Which of the point defects in crystals that contain germanium has the wanted maximum gap near the Fermi level

Among 12 point defects in crystals that contain germanium, we look for a maximum gap near the Fermi level of 5.0 eV within 0.1 eV. Candidates are run one after another, with HSE06 in the unnamed code. Earlier calculations give the distance to the site's neighbours of each candidate. They are listed below.

```
candidate   crystal structure                      defect  mean distance to neighbours (Å)
Mg2Ge            antifluorite  Ca-doped, cell of 24 atoms                             2.85
Ge                   P4_32_12  Co-doped, cell of 48 atoms                             2.33
ZnAg2GeTe4                I-4  Si-doped, cell of 32 atoms                             2.54
GeSn4Te5                   I4  Pb-doped, cell of 40 atoms                             3.19
ZnGeAs2                 I-42d  Pb-doped, cell of 40 atoms                             2.66
Mg2GeO4                spinel  Se-doped, cell of 56 atoms                             2.18
CdCu2GeS4              Pmn2_1  Ga-doped, cell of 32 atoms                             2.35
ZnGeSb2                 I-42d  Sn-doped, cell of 32 atoms                             2.64
CuIrGeS4                 Imma  Al-doped, cell of 28 atoms                             2.39
GeO2                   P3_121   P-doped, cell of 27 atoms                             1.54
GeTe                      R3m  Re-doped, cell of 54 atoms                             2.77
CaGe2O5                  Pbam   P-doped, cell of 32 atoms                             2.22
```

For point defects in crystals that contain germanium, those with a larger distance to the site's neighbours mostly have a smaller maximum gap near the Fermi level. We use this to choose the next candidate. The first candidate is Re-doped GeTe. Its maximum gap near the Fermi level comes out as 0.5 eV. Below target. P-doped GeO2 has a smaller distance to the site's neighbours, 1.54 Å, and gives 5.0 eV. This is the crystal we wanted. We stop here.